# Adjustment of pressure to set the lattice parameter a of Sn2CO6 (C222)

Sought: the pressure that gives Sn2CO6 (C222) a lattice parameter a of 5.09 Å ± 0.07 Å. Method: PET-OMat-S. Program: UPET. Calculations are available only at 0, 3, 6 and 12 GPa.

The search begins at 12 GPa with a result of 4.08 Å. The result is too low. The next setting, 6 GPa, was taken on the side indicated by the fact that pressure usually shortens the lattice parameters. It gave 4.69 Å. A straight line through the last two results puts the target near 2.1 GPa. At 3 GPa, the nearest setting available, the value is 5.14 Å. This satisfies the tolerance for the target value 5.09 Å, and the search ends after three runs.